The goal is a lattice parameter a of 4.3351 Å for ZnBeGe2N4 (I-4), with a tolerance of 0.0020 Å. We vary the pressure and calculate each case with PBEsol in VASP. The choice is restricted. Runs are possible at 0, 1.5, 3 and 4.5 GPa, and not at values in between.

We start at 0 GPa. The result is 4.3473 Å. Here the result is too high. Since pressure usually shortens the lattice parameters, we can tell where to look rather than guess. The next run uses 3 GPa, and it yields 4.3240 Å.

Following the straight line through the last two runs leads to about 1.6 GPa. So the next run is at 1.5 GPa, which yields 4.3355 Å. At 1.5 GPa we obtain 4.3355 Å, and the target is met. In total the search took three runs.